Finding the thickness of a film with (110) faces that gives Ba3ZnP2S (P4/mmm) the minimum direct gap we want

The question here is simple: which thickness of a film with (110) faces gives Ba3ZnP2S (P4/mmm) a minimum direct gap of 0.749 eV, to within 0.020 eV? We answer it step by step with PBE calculations in VASP. We are limited to a fixed set of settings here, namely 6.6, 9.9, 13.2 and 16.5 Å, so no other values can be chosen.

Our first calculation is at 13.2 Å. The result is 0.426 eV. That is too low, and a single run cannot tell us which way to go, so we make a second run at 6.6 Å. It gives 0.757 eV. This is near enough to 0.749 eV, so we stop after two runs.